To find the strain along [1-100] under uniaxial stress for which the minimum direct gap of Ga2TeSe (P-3m1) equals 0.42 eV within 0.01 eV, we run a series of PBE+D3(BJ) calculations in GPAW. We can run calculations at -1.5, -0.75, 0, +0.75 and +1.5 %, and at no other settings.

We start at 0 %, which gives 0.40 eV. The value is below the target. One run alone cannot tell us the direction, so we try -0.75 % next and obtain 0.45 eV. No available setting works here. The neighbouring settings -0.75 % and 0 % bracket the target of 0.42 eV, yet both miss it by more than the tolerance. The closest result comes from 0 %, at 0.40 eV. Drawing a straight line between the two results puts the target at roughly -0.30 %.